### The biaxial strain in the (111) plane at which CsCl (CsCl type) reaches the wanted strain normal to the plane

You wanted to know what biaxial strain in the (111) plane brings the strain normal to the plane of CsCl (CsCl type) to -0.505 %, give or take 0.100 %. I ran r2SCAN calculations in VASP to find out. Bear in mind that the only settings available for runs are -1.5, -0.75, +0.75 and +1.5 %.

I started at -0.75 %, which gave 0.627 %.

Because a crystal that is stretched in a plane usually gets thinner across it, a value that is too high tells you which side of the range to search. I therefore went to +0.75 % and got -0.550 %. That falls within the tolerance, so no further runs were needed.